## Screening crystals that contain molybdenum for a specified Young's modulus

We look among 12 crystals that contain molybdenum for one whose Young's modulus equals 176 GPa to within 10 GPa. Each candidate in turn receives a PBE calculation in VASP.

For each candidate, the volume per atom is already known from previous calculations. The table collects these values.

```
candidate     structure  volume per atom (Å³)
TaMoN2            P-3m1                  10.5
Cr3Mo             Fm-3m                  12.7
Mo2AsP           Pmn2_1                  15.5
W3MoO12             R-3                  14.0
IrMoSi     half-Heusler                  16.7
WMo                Cmme                  16.0
NbMo3              Cmmm                  16.3
MoSiAs           P4/nmm                  15.6
WMoSiN             Pmm2                  13.0
TiMoCS            P-6m2                  12.7
WMo3N4            P-6m2                  10.2
RuWMo2          Heusler                  15.5
```

The choice of the next candidate follows a trend seen in earlier results for crystals that contain molybdenum: a larger volume per atom mostly comes with a lower Young's modulus. For TaMoN2, our first candidate, the calculation yields 528 GPa. Since the result exceeds the target, the next candidate has a larger volume per atom. We take IrMoSi (16.7 Å³) and find 181 GPa. This crystal matches the target 176 GPa and ends the search after two runs.